The question is at which strain along [001] under uniaxial stress the mean nearest-neighbour distance of ZrHfO4 (P-4m2) comes to 2.082 Å, within 0.001 Å. It was answered by calculations with PW91 using Quantum ESPRESSO. Only the values -3, -2, -1 and 0 % can be sampled in the calculations.

At 0 %, the first calculation yielded 2.073 Å. Since the first run, at the outermost setting, gave too low a value, only one direction was left open. Accordingly, -1 % was examined next, and 2.077 Å was obtained.

By a linear estimate, the target is reached at about -2.2 %. The run at the nearest setting, -2 %, yielded 2.079 Å. According to a straight line through the two latest results, the target lies at about -3.5 %. At -3 %, the nearest possible setting, 2.082 Å was obtained. As this falls within the tolerance, no further settings were examined.